Among 9 crystals of space group C2/m, I searched for the one whose volume per atom is 30.8 Å³, with a tolerance of 0.7 Å³. I calculated the volume per atom for each candidate in turn using HISS+SOC in the unnamed code. Since the mean atomic mass was already available for all candidates, I collected it in this table.

| candidate | mean atomic mass (u) |
|---|---|
| MgTa2O6 | 54 |
| MgNb2O6 | 34 |
| BaW2O6 | 67 |
| MgSb2O6 | 40 |
| MgV2O6 | 25 |
| GeSn2Te4 | 117 |
| GeSn2Te2Se2 | 103 |
| MgP2O6 | 20 |
| BaW2Se6 | 109 |

Since earlier results for crystals of space group C2/m show that a higher mean atomic mass mostly means a larger volume per atom, I used the mean atomic mass to decide where to look next.

My first calculation was for MgSb2O6, with a result of 12.1 Å³. This was too low, so I chose a crystal with a higher mean atomic mass next: BaW2Se6, whose mean atomic mass is 109 u. It gave 28.4 Å³. Since the result was below the target, I moved to a higher mean atomic mass and tried GeSn2Te4 (117 u), which gave 30.9 Å³. This crystal matches the target of 30.8 Å³ within the tolerance, which ended my search.